We want the volume per atom of SiGe3 (P-6m2) to be 22.133 Å³, within 0.040 Å³. The question is which strain along [0001] under uniaxial stress gives this. Calculations with Tersoff in LAMMPS answer it. Calculations are available only at -3, -1.5, 0, +1.5 and +3 %.

We start at 0 %. The result is 21.936 Å³. We have a value that is too low. It is known that stretching a crystal usually gives it more volume. This points to +1.5 % as the next setting. That run gives 22.150 Å³. That is within the tolerance, and no further run is needed.